The goal is a minimum direct gap of 2.427 eV, within 0.090 eV, among 11 crystals that contain sulfur. The candidates are calculated one by one with SCAN in GPAW.

We already have the mean atomic mass for all candidates, and it is listed here.

| candidate | mean atomic mass (u) |
|---|---|
| LiGaS2 (R-3m) | 35.2 |
| K3SF (Pm-3m) | 33.7 |
| LiS (P-62m) | 19.5 |
| KS (P-62m) | 35.6 |
| Li2S (antifluorite) | 15.3 |
| Cd4SeS3 (P-43m) | 78.1 |
| ScCdPS (R3m) | 55.1 |
| Ca2SeS (P4/mmm) | 47.8 |
| YAgTeS (Pmm2) | 89.1 |
| ZnBeS2 (P-4m2) | 34.6 |
| AgGaS2 (I-42d) | 60.4 |

Earlier results for crystals that contain sulfur show that those with a higher mean atomic mass mostly have a smaller minimum direct gap, and this guides which candidate to try next. The search begins with Li2S, at 4.932 eV. Because the result is too high, we choose AgGaS2 next, whose mean atomic mass of 60.4 u is higher. Its value is 1.401 eV. The linear estimate from the last two results is a mean atomic mass of about 47.3 u, so we take Ca2SeS, whose mean atomic mass of 47.8 u is nearest among those left. It gives 2.662 eV. A straight line through the last two results puts the target at a mean atomic mass of about 50.1 u. Of the remaining candidates, ScCdPS comes nearest with 55.1 u, and it gives 2.472 eV. This crystal therefore fulfils the search, which ends after four runs.